### Screening crystals of space group R3m by their Debye temperature

Here we search 13 crystals of space group R3m for one whose Debye temperature comes to 969 K within 20 K. Calculations with r2SCAN in VASP are run for one candidate at a time.

The following table gives, for each candidate, the mean nearest-neighbour distance found in earlier calculations.

| candidate | mean nearest-neighbour distance (Å) |
|---|---|
| LaSbO3 | 2.04 |
| AlN | 1.89 |
| GaInP2 | 2.41 |
| GaHgSbTe | 2.68 |
| Hg2TeSe | 2.72 |
| GaBP2 | 2.07 |
| AlBP2 | 2.08 |
| Al3GaSbAs3 | 2.49 |
| MgHg3Se2S2 | 2.58 |
| AlHgSbSe | 2.55 |
| MgSnN2 | 2.05 |
| AgSbS2 | 2.57 |
| InBP2 | 2.13 |

A useful guide here comes from earlier results for crystals of space group R3m. In these, a larger mean nearest-neighbour distance is mostly found together with a lower Debye temperature, and we chose candidates accordingly.

The first candidate is InBP2, and its Debye temperature comes out as 436 K. Since we are below the target, we look for a smaller mean nearest-neighbour distance. For AlN it is 1.89 Å, and the result is 969 K. This crystal fulfils the target of 969 K. It is the one we were looking for, found after two runs.